For TiO2 (C2/m), the strain along [010] under uniaxial stress is sought that yields a minimum direct gap of 2.936 eV, with a tolerance of 0.004 eV. Answers are obtained from PBEsol calculations carried out with VASP. Runs could be performed exclusively at -1.5, -0.75, 0, +0.75 and +1.5 %, and no intermediate settings were considered.

A first calculation is made at 0 %, giving 2.959 eV. Because the value is too high and one run alone does not reveal which way to proceed, a second calculation at -1.5 % is carried out. It returns 3.004 eV. The straight line through the preceding two runs meets the target at roughly +0.77 %. At the nearest available setting, +0.75 %, the result is 2.938 eV. The result agrees with the target of 2.936 eV within the tolerance, which concludes the search.